**YScAlN3 (I4mm): finding the pressure for a given lattice parameter c**

For YScAlN3 (I4mm), which pressure gives a lattice parameter c of 13.272 Å, within 0.010 Å? Each run is a CHGNet 0.3.0+D3(BJ) calculation in the chgnet package. Only the following settings are available: 0, 3, 6, 9 and 12 GPa.

First run: 12 GPa, giving 13.075 Å. Because pressure usually shortens the lattice parameters and the current value is too low, the next setting to try is 9 GPa. This yields 13.144 Å. A straight line through the last two runs reaches the target at about 3.4 GPa. The nearest available setting is 3 GPa. It gives 13.275 Å. This lies within the tolerance. The search ends.